Candidates for a given lattice thermal conductivity at 300 K from crystals of four elements

Among 13 crystals of four elements, which one has a lattice thermal conductivity at 300 K of 68.15 W/(m K)? The tolerance is 3.00 W/(m K). Candidates are calculated one after another with r2SCAN in the unnamed plane-wave code. The following table gives the mean atomic mass of all candidates. These values were available before the search.

| candidate | structure | mean atomic mass (u) |
|---|---|---|
| MgAg2SnSe4 | I-42m | 84 |
| AlGa3InN5 | R3m | 42 |
| Al3GaIn2N6 | P3m1 | 39 |
| AlGa2In2Sb5 | R3m | 100 |
| ZnCd3Te2Se2 | P3m1 | 102 |
| Ba2HfTiO6 | P4mm | 60 |
| AlGaIn2Sb4 | P-4m2 | 102 |
| Cu2ZnSnS4 | P-42c | 55 |
| Al2Ga2InN5 | Imm2 | 38 |
| Mg2Zn3SeS4 | I-4m2 | 45 |
| HfSiSn2O8 | Cmmm | 48 |
| In4SbAsP2 | I-42m | 90 |
| Cd5HgTe4Se2 | P3m1 | 119 |

The choice of candidates follows a trend seen in earlier results for crystals of four elements. In these, a higher mean atomic mass usually comes with a lower lattice thermal conductivity at 300 K.

The first candidate is HfSiSn2O8. Its lattice thermal conductivity at 300 K comes out as 13.63 W/(m K).

Too low, so we move to a lower mean atomic mass. The candidate is Al2Ga2InN5, at 38 u. The calculation yields 79.44 W/(m K).

From a linear estimate through the last two points, the target lies at a mean atomic mass of about 40 u. Al3GaIn2N6, at 39 u, comes closest and returns 69.91 W/(m K).

This crystal fulfils the target of 68.15 W/(m K). The search is complete.